**Tuning the density of Mg3InAg4 (R-3m) by biaxial strain in the (0001) plane**

At what biaxial strain in the (0001) plane is the density of Mg3InAg4 (R-3m) equal to 7.05 g/cm³, within 0.01 g/cm³? PBEsol calculations in VASP give the answer. Runs are possible only at the following settings: -0.5, 0, +0.5 and +1 %.

The search starts at -0.5 %, with a result of 7.20 g/cm³. The current value is too high. It is known that stretching a crystal usually lowers its density. This points to 0 %, and the run there gives 7.15 g/cm³. The last two results, joined by a straight line, hit the target at about +1.00 %. A run at +1 %, the nearest setting, gives 7.04 g/cm³. Close enough to the target. Search finished after three runs.

For reference, the runs above are listed here in the order they were done.

| strain (%) | density (g/cm³) |
|---|---|
| -0.5 | 7.20 |
| 0 | 7.15 |
| 1 | 7.04 |